We search 8 crystals of space group P-43m that contain bromine for one whose formation energy equals -1.56 eV/atom within 0.04 eV/atom. Each candidate requires a calculation with PET-OMAD-S, carried out in UPET 0.3.1.

The candidates and their known mean atomic mass are as follows.

\begin{tabular}{lr}
\hline
candidate & mean atomic mass (u) \\
\hline
Na3LiBr4 & 49 \\
Cu4Br3Cl & 66 \\
Cu4BrCl3 & 55 \\
Ca4SiI3Br & 72 \\
Cu4I3Br & 89 \\
Ca4SiIBr3 & 62 \\
Cu4IBr3 & 78 \\
Ca4SiBr4 & 56 \\
\hline
\end{tabular}

Earlier results for crystals of space group P-43m that contain bromine show that those with a higher mean atomic mass mostly have a higher formation energy. This guides the choice of the next candidate.

The calculation for Ca4SiI3Br, the first candidate, yields -1.09 eV/atom. The value is above the target, which points to a lower mean atomic mass. Accordingly, Ca4SiIBr3 (mean atomic mass 62 u) is calculated and gives -1.23 eV/atom. This is too high, so a crystal with a lower mean atomic mass is chosen next: Cu4BrCl3, with a mean atomic mass of 55 u. It gives -0.38 eV/atom. The calculation for Cu4BrCl3 does not follow the rule of thumb, since it moved away from the target. The mean atomic mass alone is therefore not decisive, and the search continues. Since the value lies above the target, Na3LiBr4 follows, with its lower mean atomic mass of 49 u. It yields -1.58 eV/atom. Since this is within the tolerance, this crystal is the one that was looked for.